HfVSe4 (single layer): density of states near the Fermi level against biaxial strain in its plane

The task is to determine the biaxial strain in its plane that brings the density of states near the Fermi level of HfVSe4 (single layer) to 0.539 states/eV per atom, allowing a deviation of 0.004 states/eV per atom. Each run is a PBEsol calculation in FLEUR. Consider only 0, +1, +2 and +4 %, since runs at any other setting are not possible here.

We begin at 0 % and obtain 0.458 states/eV per atom. At the outermost setting the value is too low. The remaining candidates all lie on one side, and the next is +2 %. This run gives 0.485 states/eV per atom.

The value moved toward the target but did not reach it, so we continue to +4 %. The result is 0.542 states/eV per atom. The tolerance is satisfied, and the search is complete.